Which of 13 crystals that contain oxygen has a bulk modulus of 135.75 GPa within 6.00 GPa? Bulk modulus is calculated one candidate at a time with r2SCAN in the unnamed code.

The volume per atom of the candidates, from earlier calculations:

```
candidate    structure  volume per atom (Å³)
Ba3CaTi4O12      Im-3m                 12.42
MgGa2O4            R3m                 10.24
ZnCdO2          P4/mmm                 11.57
GdGa3O6           C2/m                 12.51
Al2InCuO4        P-6m2                 10.82
SiGeSn2O8         Imm2                 10.32
MgZnHgO3          P3m1                 13.40
LaScAl2O6        P-3m1                 11.84
Cs2CuAuO2         C2/m                 28.16
La2O3            P-4m2                 18.70
ZnCdO2           P-4m2                 13.86
Ga2O3             R-3c                  9.64
NbO2              Pa-3                 10.75
```

Among crystals that contain oxygen, those with a larger volume per atom have mostly had a lower bulk modulus in earlier results, which guides the search. Starting with ZnCdO2 (P-4m2): bulk modulus 126.81 GPa. Since the target is undershot, the next candidate is MgZnHgO3, whose volume per atom is smaller at 13.40 Å³, and it returns 117.42 GPa. Contrary to the rule of thumb, MgZnHgO3 moved the result away from the target. Something besides volume per atom matters here. The search goes on. Since the target is undershot, the next candidate is LaScAl2O6, whose volume per atom is smaller at 11.84 Å³, and it returns 180.31 GPa. A straight line through the last two results puts the target at a volume per atom of about 12.95 Å³. Nearest among those left is GdGa3O6 (12.51 Å³), giving 136.55 GPa. Close enough to 135.75 GPa, so this is the crystal sought.